The band gap of GaN (wurtzite) is to be brought to 1.736 eV, within 0.006 eV, by varying the shear strain between [0001] and [1-100]. Each run is a PBEsol calculation in FLEUR. Structures had been relaxed with r2SCAN before these calculations. The accessible settings are limited to 0, +1.5, +3 and +4.5 %.

First run: 0 %, giving 1.855 eV. With the first run at the edge of the range already too high, the remaining candidates all lie on one side. The next is +3 %, with 1.783 eV. A linear estimate from the last two runs gives about +5.0 %. The next run uses the nearest setting, +4.5 %, and gives 1.733 eV. This lies within the tolerance of the target, so no further run is needed. Total: three runs.